Among 9 crystals of space group Pmm2, I looked for one with a volume per atom of 10.634 Å³ (within 0.500 Å³), calculating candidates one by one with PET-MAD-S 1.6 in UPET 0.3.1.

The mean atomic mass is already known for all candidates:

| candidate | mean atomic mass (u) |
|---|---|
| TiCdSeC | 63 |
| W3MoSi7Ge | 76 |
| YZrHf2 | 134 |
| Hf3TiO8 | 59 |
| GeSn2Pb | 129 |
| AlAg6Bi | 110 |
| CaZr2PbS6 | 62 |
| Sn5C3 | 79 |
| YSc2InN4 | 44 |

As a guide, earlier results for crystals of space group Pmm2 suggest that a higher mean atomic mass usually goes with a larger volume per atom, and candidates are chosen on that basis.

Starting with AlAg6Bi, the result is 18.747 Å³. The value is too high. Moving to a lower mean atomic mass, the next candidate was Sn5C3, with 79 u, and it gave 19.551 Å³. For Sn5C3, the outcome departed from the target instead of approaching it, indicating that the mean atomic mass is only a rough guide. Since the result is above the target, I chose a crystal with a lower mean atomic mass, namely Hf3TiO8 (59 u), which gave 10.889 Å³. This crystal is therefore the one that was sought.